This memo records a search for the strain along [100] under uniaxial stress at which BiI (C2/m) has a volume per atom of 40.95 Å³, within 0.01 Å³, using r2SCAN+D3(BJ) in VASP 6.6.1. The set of permitted settings is 0, +0.5, +1 and +1.5 %. Runs outside this set are not possible.

Starting at +1 %, the calculation gives 41.05 Å³. Value so far: too high. Known behaviour: stretching a crystal usually gives it more volume. Next setting: 0 %, result 40.89 Å³. From a straight line through the two latest results, the target falls at roughly +0.38 %. The closest available setting is +0.5 %. It yields 40.96 Å³. This satisfies the tolerance, so no further runs are needed. Total: three runs.